**Tuning the band gap of Al3InN4 (Pm-3m) by pressure**

The pressure giving Al3InN4 (Pm-3m) a band gap of 3.47 eV (within 0.01 eV) is sought. Each run uses HSE06@PBE in GPAW 26.7.0. Before the runs, all structures had been relaxed with LDA. Runs are available only at 0, 3, 6 and 9 GPa.

First run at 0 GPa gives 3.34 eV.
Result of the first run is below the target. That run already sat at the limit of the range, so the search can only move one way. 6 GPa gives 3.47 eV.
This is within the tolerance around the target of 3.47 eV, so the search ends here after two runs.